The volume per atom of HfO2 (P4_2/nmc) depends on the biaxial strain in the (001) plane. Target: 11.11 Å³, tolerance 0.04 Å³. Each run is a PBE calculation in CP2K. Runs are possible at -2, -1, 0, +1 and +2 % only.

First run, at +1 %: 11.33 Å³. The value so far is too high. Since stretching a crystal usually gives it more volume, the next setting is 0 %. It gives 11.14 Å³. The result is close enough to 11.11 Å³. The search ends here, after two runs.